**Setting the volume per atom of TaNb3Si3Ge (Pm) by variation of strain along [001] under uniaxial stress**

The aim is to find the strain along [001] under uniaxial stress that brings the volume per atom of TaNb3Si3Ge (Pm) to 16.362 Å³, within a tolerance of 0.005 Å³. The calculations are carried out with r2SCAN in VASP. Only the settings -1.2, 0, +1.2 and +2.4 % were available for the calculations.

The initial run at 0 % returned 16.299 Å³. Since the value so far is too low and stretching a crystal usually gives it more volume, the search continued with +2.4 %. This run gave 16.364 Å³.

The target is thus met within the tolerance, and the search concludes. Interpolating between the runs, exactly 16.362 Å³ would be reached at about +2.33 %.